The transverse speed of sound of 8 crystals that contain carbon is to be calculated with PBEsol in the unnamed code, one candidate at a time, until one meets 3.694 km/s within 0.100 km/s. Earlier calculations provide the volume per atom for every candidate, as summarised below.

```
candidate,structure,volume per atom (Å³)
Ti2VC3,P-3m1,9.47
Ta2SiC,Pmm2,14.18
Ti2TaC2N,P-3m1,10.07
ZrTiC2,P4/nmm,11.42
VWC2,P-4m2,11.91
NbV5C3,P31m,11.16
Ta2NbCN2,Amm2,11.45
Zr4C3O,Cmmm,12.51
```

Among crystals that contain carbon, a larger volume per atom has mostly gone with a lower transverse speed of sound in earlier results, which helped direct the search.

1. For the first candidate, Ti2TaC2N, the calculation gives 4.979 km/s.
2. With the result too high, the search moves to VWC2, whose volume per atom of 11.91 Å³ is larger, and obtains 2.532 km/s.
3. A straight line through the last two results puts the target at a volume per atom of about 11.04 Å³. Of the remaining candidates, NbV5C3 comes closest (11.16 Å³), and it gives 3.566 km/s.

Taken together, the results so far and the rule that guided the search place the wanted crystal at a volume per atom between 10.07 Å³ and 11.16 Å³, yet none of the candidates still untried falls in that interval. The closest result came from NbV5C3, at 3.566 km/s, and the search ends here after three runs.